The aim is to find the strain along [100] under uniaxial stress at which ZnSnAsP (I2_12_12_1) has a band gap of 1.077 eV to within 0.008 eV, using HSE06 in VASP. Only 0, +1.2, +2.4 and +3.6 % can be used as settings for the runs.

The first run, at 0 %, gives 1.179 eV.

Starting from an extreme setting gave a value above the target. That leaves only the settings on one side, and +2.4 % comes next, at 1.079 eV.

That meets the tolerance, and the search finishes after two runs.